We sought the biaxial strain in the (001) plane at which the minimum direct gap of TiO2 (C2/m) reaches 2.92 eV within 0.02 eV, using LDA calculations in Quantum ESPRESSO. Calculations are available only at the following settings: -3, -1.5, 0, +1.5 and +3 %.

The search started at 0 % with a result of 3.02 eV.

As the result lies above the target and a single run does not indicate which way to proceed, we tried -3 %, which gives 3.22 eV.

Drawing a straight line through the two most recent runs gives an estimate of about +1.5 %. The nearest setting available is +1.5 %, which yields 2.92 eV.

The result is within the tolerance, so no further runs were required.

The following table gathers the runs described above, arranged in the order in which they were made.

```
strain (%),minimum direct gap (eV)
0,3.02
-3,3.22
1.5,2.92
```